Sought: a crystal, out of 11 crystals of space group P-3m1, whose net spin moment per atom is within 0.07 μB of 1.37 μB. Method: WC. Program: FLEUR. One candidate per run. Structures: relaxed with PBEsol prior to the calculations reported here.

Earlier calculations give the following values of the density of states near the Fermi level for the candidates.

\begin{tabular}{lr}
\hline
candidate & DOS within 0.2 eV of the Fermi level (states/eV per atom) \\
\hline
EuMn2P2 & 0.842 \\
Ti2CrN3 & 0.472 \\
EuAl2Si2 & 1.089 \\
VMnSb2 & 0.871 \\
EuZn2Sb2 & 0.799 \\
Fe3Co2Pt & 1.060 \\
Cs2HfVBr6 & 0.363 \\
Co3Pt2 & 0.964 \\
Fe3Co2Pd & 1.067 \\
Cs2HfTiBr6 & 0.326 \\
VMnAs2 & 0.795 \\
\hline
\end{tabular}

The selection uses a trend seen in earlier results for crystals of space group P-3m1: a higher density of states near the Fermi level mostly comes with a larger net spin moment per atom. Run 1: EuMn2P2, net spin moment per atom 2.07 μB. The result is too high. Ti2CrN3, with a lower density of states near the Fermi level of 0.472 states/eV per atom, follows and gives 0.32 μB. This is too low, so a crystal with a higher density of states near the Fermi level is next: EuZn2Sb2, with a density of states near the Fermi level of 0.799 states/eV per atom. It gives 1.39 μB. With a deviation from 1.37 μB inside the tolerance, this crystal is the one sought.